Number of layers as a control on the electron affinity of SbBr3 (R-3)

The task is to find the number of layers at which the electron affinity of SbBr3 (R-3) reaches 4.358 eV, within 0.007 eV, using LDA calculations in CP2K. The crystal structures had been relaxed with r2SCAN+D3(BJ) before these calculations. Only the settings 1, 2, 3 and 4 layers were available for the runs.

With the setting at 1 layer, the first result is 4.229 eV. Starting at the edge of the range produced a result that was too low. The search therefore continues on the one remaining side with 3 layers, for which the calculation gives 4.358 eV. That result lies close enough to 4.358 eV, so no further run is needed.